Among 11 crystals that contain nitrogen, one with an elastic constant C11 within 10 GPa of 533 GPa is sought. Calculations are performed with PBE in the unnamed plane-wave code for a single candidate at a time.

The volume per atom of each candidate is known from earlier calculations and is listed below.

```
candidate           volume per atom (Å³)
TiMo2N3 (P-3m1)                      9.9
Hf3Ge3N8 (R3)                       13.7
Ba6GaN5 (P6_3/mcm)                  25.2
Sc3AlInN5 (R3m)                     11.2
YScAlN3 (P3m1)                      11.5
HfTi4N5 (R-3m)                      10.0
Sc3Ga2N5 (I4/mmm)                   10.9
YScInN3 (P3m1)                      13.1
Sc6Cr2CN (Fm-3m)                    18.2
HfGeN2 (R-3m)                       13.0
AlBAsN (P3m1)                       12.6
```

For crystals that contain nitrogen, earlier results indicate that the elastic constant C11 is mostly lower where the volume per atom is larger. This trend is used to choose the next candidate. Hf3Ge3N8 is calculated first. Its elastic constant C11 is 173 GPa. This is too low, so a crystal with a smaller volume per atom is taken next. The choice is TiMo2N3, with a volume per atom of 9.9 Å³, and it gives 540 GPa. This crystal therefore meets the target of 533 GPa, and the search concludes after two runs.